Here the question is which crystal among 12 crystals that contain magnesium reaches a volume per atom of 20.57 Å³, within 0.50 Å³. We calculate the volume per atom candidate by candidate with PBE in SIESTA 5.4.2. For each candidate we already know the mean atomic mass, as listed below.

| candidate | mean atomic mass (u) |
|---|---|
| Mg2GaTl (F-43m) | 80.68 |
| Mg2Cd3O5 (R3m) | 46.58 |
| SrMg2 (Cmcm) | 45.41 |
| MgGeN2 (P3m1) | 31.24 |
| Li2MgBi (P4/mmm) | 61.79 |
| MgHgS2 (P4/mmm) | 72.25 |
| Ba2Mg3Zr2Co2 (P2/m) | 71.99 |
| MgZn3CdO5 (Cm) | 41.28 |
| MgZn2Cu (Heusler) | 54.65 |
| MgCuPb2O4 (P4/mmm) | 70.78 |
| MgZnSiO4 (C2/m) | 25.97 |
| MgZnO2 (F-43m) | 30.42 |

For crystals that contain magnesium, earlier results suggest that a higher mean atomic mass mostly goes with a larger volume per atom. This trend helps us decide which candidate to try next.

The first candidate is MgZn2Cu, and the calculation gives 14.62 Å³. That falls short of the target, so we move to MgHgS2, which has a higher mean atomic mass of 72.25 u. The calculation gives 20.39 Å³. This is the crystal we wanted, found after two runs.